### Screening crystals that contain barium for a given density of states near the Fermi level

Among 12 crystals that contain barium, which one comes to a density of states near the Fermi level of 0.66 states/eV per atom, within 0.02 states/eV per atom? To find out, PBEsol calculations are run in the unnamed code, one crystal at a time. From previous calculations, the volumes per atom of the candidates are:

```
candidate                  volume per atom (Å³)
BaAu2 (P6/mmm)                             27.2
BaTaS3 (P6_3/mmc)                          22.4
BaMn2Pb2 (I4/mmm)                          26.1
Ba3MgO (Pm-3m)                             33.2
BaPtSi3 (I4mm)                             19.2
Ba2MnCu2Se2O2 (I4/mmm)                     17.9
BaMnO3 (cubic perovskite)                  11.7
BaCu4As2 (R-3m)                            17.3
BaWSb2 (I4/mmm)                            27.6
BaSrHfNbO6 (F-43m)                         13.7
BaNi2P2 (I4/mmm)                           17.7
BaPd2As2 (I4/mmm)                          20.6
```

The choice is guided by a trend seen earlier for crystals that contain barium. Those with a larger volume per atom mostly show a higher density of states near the Fermi level.

We start with BaAu2. Its density of states near the Fermi level comes out as 0.34 states/eV per atom.

The result is too low. We move to a crystal with a larger volume per atom, Ba3MgO (33.2 Å³), which gives 1.02 states/eV per atom.

The linear estimate from the last two results is a volume per atom of about 30.0 Å³. The closest remaining candidate is BaWSb2 (27.6 Å³). It gives 0.48 states/eV per atom.

After three runs, the search ends without a match. The results so far, together with the rule that guided the search, place the wanted volume per atom between 27.6 Å³ and 33.2 Å³, but none of the untried candidates falls in that range. The closest result was that of BaWSb2, at 0.48 states/eV per atom.